# A search over thickness of a film with (11-20) faces for the wanted density of states near the Fermi level of LuZrHf2 (P-6m2)

Which thickness of a film with (11-20) faces brings the density of states near the Fermi level of LuZrHf2 (P-6m2) to 1.529 states/eV per atom? We accept anything within 0.020 states/eV per atom. To find out, we run PBEsol in VASP 6.6.1. There are runs at 4.8, 6.4, 8.1 and 9.7 Å. Those are the only settings we can use.

First try: 6.4 Å. That gives 1.227 states/eV per atom. The result is too low. We need a second point to see the trend. At 8.1 Å we get 1.185 states/eV per atom. That step went the wrong way. So we go to the other side, to 4.8 Å. It gives 1.516 states/eV per atom. That does it. At 4.8 Å we get 1.516 states/eV per atom, which counts as 1.529 states/eV per atom. We needed three runs.